ZrHfN2 (Pmmn): determination of the biaxial strain in the (001) plane required for a specified strain normal to the plane

At what biaxial strain in the (001) plane does ZrHfN2 (Pmmn) have a strain normal to the plane of -0.583 %, within 0.100 %? This is determined by calculation, using r2SCAN in VASP 6.6.1. Only the settings -2, -1, +1 and +2 % are available for calculation.

The first run, at -2 %, gives 1.076 %. With the current result too high, the search moves to -1 %, because a crystal that is stretched in a plane usually gets thinner across it. The new value is 0.528 %. A straight line through the last two runs suggests +1.0 %. The nearest setting that can be used is +1 %, giving -0.521 %. That lies within tolerance, and no further runs are needed.